Finding the thickness of a film with (11-20) faces that sets the minimum direct gap of Mg2CdHgTe4 (P3m1)

Which thickness of a film with (11-20) faces brings the minimum direct gap of Mg2CdHgTe4 (P3m1) to 1.842 eV? We accept results within 0.040 eV. Each run is done with the unnamed plane-wave code at the PBEsol level. Runs can be done at 4.6, 6.9, 9.2 and 11.4 Å and nowhere else. Any answer has to come from one of these settings.

At 4.6 Å, the first calculation gives 2.256 eV. The opening run used one end of the settings. Its value is above what we want. Only the settings on one side can help now. With 6.9 Å, the result is 1.855 eV. That is close enough to 1.842 eV. We stop after two runs.